**Screening crystals of two elements by density**

Among 13 crystals of two elements, which one reaches a density of 4.91 g/cm³, to within 0.50 g/cm³? Candidates are calculated one by one with r2SCAN in the unnamed plane-wave code. Each candidate's mean atomic mass is already available and appears in the table below.

```
candidate            mean atomic mass (u)
SiGe (Iba2)                            50
IrSn (P6/mmm)                         155
CaAl2 (cubic Laves)                    31
SiGe7 (Pmm2)                           67
NiCu2 (fluorite)                       62
HfTe (WC type)                        153
AgPt (WC type)                        151
AlW3 (Pm-3n)                          145
In2S3 (R-3c)                           65
InPd3 (I4/mmm)                        109
LuAu2 (cubic Laves)                   190
MgCu2 (cubic Laves)                    50
TiAl2 (Cmmm)                           34
```

For crystals of two elements, earlier results suggest that a higher mean atomic mass mostly goes with a higher density, and the choice of candidates follows this. The first candidate is AlW3, and its density comes out as 15.64 g/cm³. That is too high, so the next candidate should have a lower mean atomic mass: CaAl2, with 31 u. It gives 2.45 g/cm³. That is too low, so the next candidate should have a higher mean atomic mass: In2S3, with 65 u. It gives 4.85 g/cm³. The search is complete after three runs, since this crystal is the one that was looked for.